The question here is which pressure gives TiPbSO2 (P4mm) a lattice parameter c of 5.57 Å, within 0.06 Å. We calculate the lattice parameter c with PBE, using CP2K. We can only run the calculations at 0, 5, 10 and 20 GPa.

We begin with a run at 0 GPa, which gives 5.86 Å. The current value is too high, and pressure usually shortens the lattice parameters. The next setting is therefore 10 GPa. It returns 5.17 Å. Drawing a straight line through the last two results, we place the target at about 4.2 GPa. At 5 GPa, the nearest setting we can use, the result is 5.60 Å. This meets the target of 5.57 Å within the tolerance, and the search finishes after three runs.